**Search over strain along [010] under uniaxial stress for a wanted band gap in Ba2SI2 (Ibam)**

For Ba2SI2 (Ibam), find the strain along [010] under uniaxial stress that gives a band gap of 2.677 eV, within 0.009 eV. Method PBE+D3, program CP2K. Structures were relaxed beforehand with PBE. Only -3, -1.5, 0, +1.5 and +3 % are available as settings.

First run at 0 %: 2.750 eV.

Above target, direction unknown. Second run at +1.5 %: 2.700 eV.

Moving further the same way, to +3 %: 2.657 eV.

+1.5 % and +3 % are neighbouring settings, and the target of 2.677 eV falls between their results, yet neither result is within tolerance. The search ends without a match. The closest result is 2.657 eV, for +3 %. Linear interpolation puts the target at about +2.3 %.